This search looks for a shear modulus of 57 GPa, within 1 GPa, among 13 crystals of space group P-6m2 that contain oxygen. Each candidate is calculated in turn, using MACE-MPA-0 in MACE. Below is the volume per atom for each candidate. These values come from earlier calculations.

| candidate | volume per atom (Å³) |
|---|---|
| Y2CuAgO4 | 16.6 |
| ScAlGa2O6 | 10.9 |
| In2CO | 15.7 |
| KZn4BiO3 | 19.3 |
| KZn4AsO3 | 17.3 |
| La2InBiO6 | 17.1 |
| Sc2ZnGeO6 | 11.7 |
| Li2SnPbO4 | 14.6 |
| ScGaIn2O6 | 12.6 |
| ZnIn2SiO6 | 12.2 |
| KZn4SbO3 | 18.5 |
| Ga2CuAuO4 | 12.1 |
| KZn4PO3 | 16.4 |

The search relies on a rule for crystals of space group P-6m2 that contain oxygen. From earlier results, those with a larger volume per atom mostly show a lower shear modulus.

We start with KZn4PO3. It gives 27 GPa. This is too low. So a crystal with a smaller volume per atom is next: ScAlGa2O6, with 10.9 Å³. It gives 57 GPa. This crystal is the match. The search took two runs.